At which biaxial strain in the (001) plane does PtRu3 (Imm2) reach a Fermi velocity of 3.622 ×10⁵ m/s, within 0.008 ×10⁵ m/s? PBE calculations in SIESTA answer this. The available settings are 0, +0.75, +1.5 and +2.25 %, and no others.

Start at +2.25 %, which gives 3.555 ×10⁵ m/s.
With the extreme setting the value is too low, which leaves settings on one side only. +0.75 % comes next and gives 3.677 ×10⁵ m/s.
The last two runs, joined by a straight line, point to about +1.43 %. At +1.5 %, the closest available, the result is 3.622 ×10⁵ m/s.
The target of 3.622 ×10⁵ m/s is met within the tolerance, and the search stops here.